Calculations with FLEUR MaX-R8.1 at the LDA level are employed to determine the biaxial strain in the (001) plane at which the band gap of GaAl3N4 (Pm-3m) equals 1.462 eV within 0.020 eV. Before these calculations, all structures were relaxed using PBEsol. Only the settings 0, +0.75, +1.5 and +2.25 % are accessible to the calculations, which restricts the comparison to these points.

A calculation at 0 % provides the starting value of 1.675 eV. A value that is too high at the very end of the range leaves only the settings on one side to be tried, and the search accordingly moved to +0.75 %, where the result was 1.563 eV. On a linear estimate the target lies at about +1.43 %, and at +1.5 %, the nearest setting available, one obtains 1.460 eV. This lies within the tolerance, and the search ended there.

The runs described above are collected in the following table in the order in which they were carried out.

| strain (%) | band gap (eV) |
|---|---|
| 0 | 1.675 |
| 0.75 | 1.563 |
| 1.5 | 1.460 |